Using VASP 6.6.1 with r2SCAN, we search for the shear strain between [110] and [001] that brings the effective electron mass of Ti4PdPt3Sn4 (P-43m) to 1.259 mₑ within 0.004 mₑ. Calculations are available only at 0, +2.25, +4.5 and +6.75 %.

The run at +2.25 % returns 1.270 mₑ. Too high, but the trend is not yet known. A second run at +6.75 % yields 1.384 mₑ.

The direction was wrong. On the opposite side, at 0 %, the result is 1.260 mₑ. This meets the target of 1.259 mₑ within tolerance, ending the search after three runs.

Runs are summarized below in the sequence in which they were carried out.

| strain (%) | electron mass (mₑ) |
|---|---|
| 2.25 | 1.270 |
| 6.75 | 1.384 |
| 0 | 1.260 |